ZrTi4N5 (R-3m): choice of biaxial strain in the (10-10) plane for a target density

At what biaxial strain in the (10-10) plane does the density of ZrTi4N5 (R-3m) reach 5.679 g/cm³, within 0.009 g/cm³? Calculations with PBE in VASP 6.6.1 answer this. The choice of setting is limited to -0.8, 0, +0.8 and +1.6 %.

First run: 5.797 g/cm³ at 0 %. The value so far is too high. It is known that stretching a crystal usually lowers its density. The next setting is therefore +0.8 %. It gives 5.736 g/cm³. By a straight line through the last two results, the target lies at about +1.55 %. +1.6 % is the nearest setting that can be used. It gives 5.674 g/cm³. +1.6 % gives 5.674 g/cm³, which matches 5.679 g/cm³ within the tolerance. The search used three runs.

All runs described above are listed below in the order they were made.

| strain (%) | density (g/cm³) |
|---|---|
| 0 | 5.797 |
| 0.8 | 5.736 |
| 1.6 | 5.674 |